# A target minimum optical phonon frequency among crystals of space group I-4m2

This section describes a search over 12 crystals of space group I-4m2. The target is a minimum optical phonon frequency of 91.92 cm⁻¹, with a tolerance of 4.00 cm⁻¹, and each minimum optical phonon frequency is computed with PBEsol in VASP, one candidate at a time.

From earlier calculations, the bulk modulus of each candidate is already known. The values are listed below.

| candidate | bulk modulus (GPa) |
|---|---|
| Mg2HgSe2S | 51.65 |
| Al3P2N | 108.86 |
| Cd2HgSe3 | 52.08 |
| BaMgAl3 | 48.73 |
| Be4CdSe3S2 | 78.55 |
| TiNiRuSi2 | 191.16 |
| ZnHg2Te3 | 44.50 |
| Li2LuInO4 | 101.88 |
| Mg2Zn2CdTe5 | 42.44 |
| Al2InP2N | 97.77 |
| ZnCd2Te2Se | 47.74 |
| Si9Sn | 86.34 |

In crystals of space group I-4m2, as earlier results show, the minimum optical phonon frequency is mostly higher when the bulk modulus is higher. This served as our guide in the search.

First we calculate Mg2HgSe2S and obtain 32.72 cm⁻¹. The result is below the target. We therefore pick Al3P2N, whose bulk modulus is higher at 108.86 GPa, and obtain 119.58 cm⁻¹. A straight-line estimate through the latest two results gives a bulk modulus of about 90.64 GPa. Of the candidates not yet calculated, Si9Sn lies nearest, at 86.34 GPa, and yields 68.46 cm⁻¹. The next candidate is chosen with a straight line through the last two results, which meets the target at a bulk modulus of about 96.67 GPa. This is closest to Al2InP2N (97.77 GPa), which gives 79.65 cm⁻¹. A linear estimate from the last two results gives a bulk modulus of about 110.30 GPa. The closest remaining candidate is Li2LuInO4, at 101.88 GPa. It gives 89.13 cm⁻¹. This is within the tolerance of the target value, so this crystal is the one we wanted and no further candidates need to be checked.